### Y3TiO6 (P-62m): choosing the share of O replaced by P to reach a given maximum atomic spin moment

This section determines the share of O replaced by P at which Y3TiO6 (P-62m) has a maximum atomic spin moment of 0.1 μB, to within 0.1 μB, using r2SCAN+rVV10 calculations in VASP. The geometry of each crystal comes from a prior relaxation with r2SCAN. I could run the calculations only at the following settings: 0, 5.56, 8.33 and 16.67 %.

The starting point was 8.33 %, where the value came out as 0.3 μB. Too high a value and no indication of direction led to a second run, at 5.56 %, which yielded 0.5 μB. The change went the wrong way. A run at 16.67 %, in the opposite direction, gave 0.0 μB. This falls within the tolerance, and the search was complete.